Using CP2K 2026.2 with PBE, the band gap is calculated for candidates from 10 crystals that contain germanium, one at a time, until one reaches 0.5 eV within 0.1 eV. Prior to these calculations, all structures had been relaxed using PBEsol. The table below lists the known mean atomic mass of each candidate.

```
candidate	structure	mean atomic mass (u)
ZrHfGeSnO8	I-4	49.09
Au2HgGeS4	I-42m	99.42
PdPtGe2	Pmn2_1	111.69
HfTiGe2O8	I-42m	41.63
Si4GeSn	P-1	50.61
GeO2	P3_221	34.88
Ge3C	P3m1	57.48
Ru2SiGe	P2_1	75.71
Si7GeSn4	Pm	62.01
ScTaGe2O6	Fm-3m	46.72
```

The choice is guided by earlier results for crystals that contain germanium, in which a higher mean atomic mass usually accompanies a smaller band gap. Starting with Ru2SiGe gives a band gap of 0.2 eV. With the value below the target, a candidate with a lower mean atomic mass is needed, and Si7GeSn4 (62.01 u) gives 0.3 eV. Since the result is below the target, Ge3C is chosen next for its lower mean atomic mass of 57.48 u. Its result is 0.0 eV. Contrary to expectation, Ge3C takes the value further from the target, which shows that the mean atomic mass does not determine everything. The search goes on. Since the result is below the target, ZrHfGeSnO8 is chosen next for its lower mean atomic mass of 49.09 u. Its result is 3.5 eV. A straight line through the two most recent results gives an estimated mean atomic mass of 56.28 u for the target. Si4GeSn, whose mean atomic mass of 50.61 u is the nearest available, gives 0.5 eV. With this the search is complete after five runs: this is the crystal required.